## Finding the pressure at which ScAl2BiO6 (I-42m) attains a target minimum direct gap

I searched for the pressure at which the calculated minimum direct gap of ScAl2BiO6 (I-42m) equals 2.77 eV within 0.01 eV. All runs used LDA in VASP 6.6.1. I could run the calculations only at the following settings: 0, 2, 4 and 8 GPa.

A first run at 4 GPa resulted in 2.74 eV.

The value was too low. Since one run alone does not indicate the direction, a second run followed at 0 GPa, giving 2.69 eV.

A straight line through the last two runs reaches the target at about 6.4 GPa. The nearest available setting is 8 GPa, and it gave 2.77 eV.

Since this value lies within the tolerance, no further runs were needed, and the search took three runs in total.